## Dependence of the volume per atom of ReMoS4 (Cm) on strain along [010] under uniaxial stress

At which strain along [010] under uniaxial stress does the volume per atom of ReMoS4 (Cm) equal 16.85 Å³, within 0.02 Å³? The question is answered by PBE+D3(BJ) calculations in VASP. Runs are restricted to the settings -2.4, -1.2, 0, +1.2 and +2.4 %.

At 0 %, the first run yields 17.05 Å³. At this stage the result was too high. It is known that stretching a crystal usually gives it more volume. Accordingly, the search moved to -2.4 %, where the calculated value was 16.86 Å³. As this is within the tolerance of the target value, no further runs were made. The search required two runs.